Using B3LYP in VASP 6.6.1, we calculate the band gap of 9 crystals that contain nitrogen one by one until a value of 1.99 eV, within 0.10 eV, is found. Prior to these calculations, the structures were relaxed with PBEsol. The mean atomic mass of each candidate is already known and is listed below.

```
candidate  structure  mean atomic mass (u)
Y2Sc3InN6       P3m1                  42.6
Sn3N4          Fd-3m                  58.9
Sc2AlGaN4       P3m1                  30.3
Sr3InN3       P6_3/m                  60.0
ScN         P6_3/mmc                  29.5
Sc2AlN3         C2/m                  26.5
BN          wurtzite                  12.4
CaMg2N2        P-3m1                  23.3
ScInN2          Cmmm                  46.9
```

Earlier results for crystals that contain nitrogen show that those with a higher mean atomic mass mostly have a smaller band gap. This tendency guides the choice among the candidates.

1. We start with BN, which gives 7.26 eV.
2. The value exceeds the target, so we turn to a higher mean atomic mass and calculate Sn3N4 (58.9 u), which yields 2.00 eV.

This crystal matches the target of 1.99 eV within the tolerance and is the one that was looked for.